Goal: among 8 crystals that contain nickel, one with an effective hole mass of 2.23 mₑ, within 0.07 mₑ. Candidates run one by one with PBE in CP2K.

The table gives the band gap of each candidate, taken from earlier calculations.

\begin{tabular}{lr}
\hline
candidate & band gap (eV) \\
\hline
TiNiSi (half-Heusler) & 0.772 \\
HfNiGe (half-Heusler) & 0.578 \\
Zr4NiPd3Sn4 (P-43m) & 0.353 \\
Ti3NiPt2Ge3 (I-4m2) & 0.711 \\
Zr4Ni3PdSn4 (P-43m) & 0.302 \\
ZrNiGe (half-Heusler) & 0.709 \\
Na2NiO2 (I4/mmm) & 1.075 \\
HfNiSi (half-Heusler) & 0.708 \\
\hline
\end{tabular}

The choice is guided by earlier results for crystals that contain nickel: where the band gap is larger, the effective hole mass is mostly larger. Start with ZrNiGe. Its effective hole mass is 0.58 mₑ. The result is too low, so Na2NiO2 follows, its band gap larger at 1.075 eV. Result 2.91 mₑ. The result is too high, so TiNiSi follows, its band gap smaller at 0.772 eV. Result 1.12 mₑ. For the wanted crystal, the search rule and the results so far give a band gap between 0.772 eV and 1.075 eV. All untried candidates lie outside this range, so the search ends without a match. Na2NiO2 came closest, at 2.91 mₑ.